At which biaxial strain in the (010) plane does the volume per atom of Ta2O5 (Pmmn) come to 14.28 Å³, to within 0.02 Å³? This is answered here by PBE calculations using VASP 6.6.1. Only the settings 0, +0.75, +1.5 and +2.25 % can be used for runs.

Starting at +2.25 %, the calculation yields 14.55 Å³. The current value being too high, the next setting is taken on the side indicated by the fact that stretching a crystal usually gives it more volume. At +1.5 %, 14.42 Å³ is found. A straight line through the last two runs reaches the target at about +0.69 %. The nearest available setting, +0.75 %, gives 14.29 Å³. With this result inside the tolerance, the search is complete after three runs.